**The pressure needed for a chosen birefringence in ZrTiO4 (I4_1md)**

The question is at which pressure the birefringence of ZrTiO4 (I4_1md) reaches 0.156, within 0.002. We answer it with PBEsol calculations in VASP 6.6.1. Only 0, 3, 6, 9 and 12 GPa are possible settings for a run here.

At 0 GPa the result is 0.174. The first run used an end of the available range and gave a value above the target. Only settings on one side remain, so 6 GPa is run next. It gives 0.155. That is inside the tolerance. No further runs are needed.